Finding the biaxial strain in the (0001) plane that gives CaAlSiH (P3m1) a target elastic constant C11

The question is at which biaxial strain in the (0001) plane the elastic constant C11 of CaAlSiH (P3m1) reaches 173.51 GPa, within 1.00 GPa. This is answered by calculations with PBEsol in Quantum ESPRESSO. The available settings are limited to -3, -2, -1 and 0 %.

A first calculation was made at 0 %, giving 157.66 GPa. A result that is too low at the edge of the range leaves only one direction open. Accordingly, -2 % was chosen next, giving 172.93 GPa. The target of 173.51 GPa is thus met within tolerance, and the search stops here.